### Locating a target bulk modulus among crystals that contain bismuth

The question here is which of 10 crystals that contain bismuth has a bulk modulus of 11 GPa, within 2 GPa. The bulk modulus is calculated with PBEsol in GPAW, one candidate at a time.

For each candidate the mean nearest-neighbour distance is already known from earlier calculations. These values are collected below.

| candidate | mean nearest-neighbour distance (Å) |
|---|---|
| InNiBi (half-Heusler) | 2.7420 |
| Ca3BiN (Pm-3m) | 2.6273 |
| Cs3Bi (Fm-3m) | 3.9792 |
| GaBi (wurtzite) | 2.7346 |
| Li4Mg4BiAs3 (P-43m) | 2.7127 |
| Li3Bi (Fm-3m) | 2.8901 |
| CsBi (P4/mmm) | 3.5274 |
| LuBi (rock salt) | 3.0654 |
| Mg3BiAs (C2/m) | 2.7380 |
| BiCN2F (Cmcm) | 1.6805 |

The choice is guided by a trend seen in earlier results for crystals that contain bismuth: a larger mean nearest-neighbour distance mostly comes with a lower bulk modulus. We begin with Ca3BiN, which gives 59 GPa. Since the result is too high, we move to Cs3Bi, whose mean nearest-neighbour distance of 3.9792 Å is larger. Its result is 10 GPa. This is the crystal that was sought, so the search ends here.